### Screening crystals that contain zinc for a target longitudinal speed of sound

The task was to identify which of 10 crystals that contain zinc has a longitudinal speed of sound of 8.479 km/s within 0.200 km/s. The longitudinal speed of sound was computed successively for individual candidates with PET-OMat-S+D3(BJ) in UPET. For each candidate, the volume per atom is already available from earlier calculations and is given in the table below.

| candidate | structure | volume per atom (Å³) |
|---|---|---|
| ZnAlCuSe3 | Cm | 21.8 |
| MgZn2SeS2 | P3m1 | 21.5 |
| Zn2TeSe | I-42d | 25.3 |
| Mg3ZnO4 | P4/mmm | 9.5 |
| MgZnO2 | P3m1 | 12.0 |
| Zn3Cd3Te4S2 | Pm | 28.1 |
| Mg3ZnO4 | R-3m | 9.5 |
| ZnBeCdHgS4 | Cm | 20.7 |
| Lu2ZnS4 | spinel | 22.0 |
| Zn2BeSe2S | Imm2 | 19.5 |

Among crystals that contain zinc, a larger volume per atom has mostly been found together with a lower longitudinal speed of sound in earlier results, and the selection of candidates was guided accordingly.

The first candidate, Zn2TeSe, gives a longitudinal speed of sound of 3.955 km/s. To raise the result, we selected a crystal with a smaller volume per atom: Mg3ZnO4 (P4/mmm), at 9.5 Å³. Its calculation yields 8.431 km/s. The result lies within the tolerance, and this crystal is therefore the one sought.